The goal is to find, among 15 crystals that contain aluminium, a crystal whose formation energy is −1.046 eV/atom to within 0.030 eV/atom. The formation energy was computed with PET-OMAD-S in UPET 0.3.1, candidate by candidate. Here is the mean nearest-neighbour distance for each candidate, taken from earlier calculations:

| candidate | structure | mean nearest-neighbour distance (Å) |
|---|---|---|
| LiAlPCl | R3m | 2.297 |
| Al4Ga2As5N | P3m1 | 2.314 |
| Al2GaInN4 | R3m | 1.927 |
| Al3As2P | I-4m2 | 2.419 |
| AlGa3P2N2 | P3m1 | 2.050 |
| GaAlN2 | Cm | 1.906 |
| Hf3Al4C6 | R-3m | 2.109 |
| Al4CuRh | I422 | 2.539 |
| GaAlSb2 | Ima2 | 2.651 |
| ScAl2In3N6 | P3m1 | 2.008 |
| AlCuRu | half-Heusler | 2.427 |
| YAlGa4N6 | P3m1 | 1.961 |
| Al8Bi2Sb3As3 | Fmm2 | 2.554 |
| Ba3Al3SiGe2H3 | R3 | 2.147 |
| AlGaRu2 | P4/mmm | 2.581 |

Among crystals that contain aluminium, the earlier data show mean nearest-neighbour distance and formation energy mostly rising together: a larger mean nearest-neighbour distance usually means a higher formation energy. The choice of candidates follows that. The first calculation is for Hf3Al4C6. It gives −0.514 eV/atom. That's above the target. Next is GaAlN2, whose mean nearest-neighbour distance is smaller at 1.906 Å, and it gives −1.050 eV/atom. This crystal fits −1.046 eV/atom, which means the search is over after two runs.